**The shear modulus of crystals of space group I-4 and the choice of one crystal to match a target**

The exercise asked which of 12 crystals of space group I-4 had a shear modulus of 51.44 GPa, within 2.00 GPa. The shear modulus was calculated with MACE-MPA-0 in MACE, one candidate at a time. Each candidate's mean nearest-neighbour distance had been calculated earlier. The values were as follows.

```
candidate   mean nearest-neighbour distance (Å)
ZnCdSn2Sb4                                2.741
Ga5SbP4                                   2.414
Si4GeSnC2                                 2.082
ZnCdSn2As4                                2.564
BeAg2PbSe4                                2.403
YV2BiO8                                   1.866
HfZn4SiO8                                 1.851
NaCdAgSiS4                                2.336
MgZnSi2Sb4                                2.648
CaCu2SnSe4                                2.519
ZrSiGeSnO8                                1.799
Si4SnC5                                   1.928
```

The choice was guided by earlier results for crystals of space group I-4: among them, a larger mean nearest-neighbour distance mostly came with a lower shear modulus.

For the first candidate, Si4GeSnC2, the calculation gave 26.94 GPa. The value lay below the target, so the search moved to a smaller mean nearest-neighbour distance. For YV2BiO8, with 1.866 Å, the calculation gave 50.59 GPa. The result was within the tolerance of the target, which identified this crystal as the one sought.